Target: mean nearest-neighbour distance of LaAlO3 (Imma) equal to 2.0410 Å, tolerance 0.0010 Å. Variable: biaxial strain in the (001) plane. Method: PBEsol. Program: CP2K 2026.2. Runs are available only at the following settings: 0, +1.2, +2.4 and +3.6 %.

At 0 %, the calculated value is 2.0202 Å. Because stretching a crystal usually moves its atoms apart, and the value obtained so far is too low, the search moves to +2.4 %. This run gives 2.0337 Å. From a linear estimate the target lies at about +3.7 %. At +3.6 %, the nearest available setting, the value is 2.0411 Å. This value lies within the tolerance around the target of 2.0410 Å, so the search stops here.